Matching a wanted elastic constant C12 within crystals with the rock-salt structure

Target: an elastic constant C12 of 33 GPa within 6 GPa, among 10 crystals with the rock-salt structure. Each candidate is calculated in turn with SevenNet-l3i5 in SevenNet.

Earlier calculations provide the volume per atom of every candidate, listed below.

```
candidate  volume per atom (Å³)
YAs                       24.88
VC                         9.01
CuO                        9.51
VN                         8.77
ScN                       11.47
InAs                      23.86
PbTe                      35.41
InN                       13.07
YN                        14.90
MnS                       16.78
```

Among crystals with the rock-salt structure, those with a larger volume per atom have mostly had a lower elastic constant C12 in earlier results, and the choice of candidates follows this. The search starts with CuO, whose elastic constant C12 comes out as 162 GPa. To bring the value down, YAs with a larger volume per atom (24.88 Å³) is calculated next: 33 GPa. The value falls inside the tolerance, so the search stops with this crystal.